**Finding the biaxial strain in the (0001) plane that gives ZrHfSe2S2 (P3m1) a target mean nearest-neighbour distance**

We want to find the biaxial strain in the (0001) plane at which ZrHfSe2S2 (P3m1) has a mean nearest-neighbour distance of 2.5584 Å, give or take 0.0010 Å. The runs use LDA in SIESTA 5.4.2. The settings available for a run are -1.2, 0, +1.2 and +2.4 %, and nothing in between.

The first run, at 0 %, gives 2.5668 Å.

So far the value is too high, and stretching a crystal usually moves its atoms apart. That points to -1.2 % as the next setting, and it gives 2.5582 Å.

That is close enough to 2.5584 Å, and the search ends after two runs.

Interpolated between runs, the setting for exactly 2.5584 Å comes to about -1.17 %.